Which pressure gives Nb4VSe8 (P6_3/mmc) the mean nearest-neighbour distance we want?

The goal is to find the pressure that brings the mean nearest-neighbour distance of Nb4VSe8 (P6_3/mmc) to 2.551 Å, with a tolerance of 0.003 Å. Each run is a PET-OMat-S calculation in UPET. The available runs cover 0, 2, 4 and 8 GPa, and no other settings.

We start at 0 GPa and get 2.569 Å.

At this point the result is too high, and pressure usually brings the atoms closer together. The search therefore continues with 4 GPa, which yields 2.537 Å.

The linear estimate from the last two runs is about 2.2 GPa. Of the available settings, 2 GPa is nearest. It gives 2.552 Å.

That meets the target of 2.551 Å within the tolerance, and the search ends.